Which of 14 crystals of two elements has a maximum zone-centre phonon frequency without LO shift of 696.97 cm⁻¹, within 20.00 cm⁻¹? Candidates are calculated one after another with PBEsol, run in the unnamed plane-wave code. Earlier calculations give the following values of volume per atom for the candidates.

| candidate | structure | volume per atom (Å³) |
|---|---|---|
| Na2Zn | I4/mcm | 25.8 |
| Nb3W | P4/mmm | 16.9 |
| WMo2 | I4/mmm | 15.4 |
| LuS | rock salt | 18.7 |
| SrCl2 | fluorite | 27.5 |
| GaN | R3m | 11.4 |
| Ta2F | Fmmm | 15.7 |
| Cu4Pt | Immm | 12.2 |
| Co7Ni2 | P-31m | 10.4 |
| Pt2Bi3 | P6_3/mmc | 24.5 |
| TiF2 | fluorite | 11.0 |
| TeO2 | P2_12_12_1 | 15.1 |
| PbH2 | Pnma | 15.7 |
| AuSi4 | Ccce | 16.0 |

The choice was guided by earlier results for crystals of two elements: where the volume per atom is larger, the maximum zone-centre phonon frequency without LO shift is mostly lower. The search starts with Ta2F, for which a maximum zone-centre phonon frequency without LO shift of 444.60 cm⁻¹ is obtained. Too low. Next comes GaN, whose volume per atom is smaller (11.4 Å³). Result: 702.62 cm⁻¹. This crystal is the one sought, and the search ends.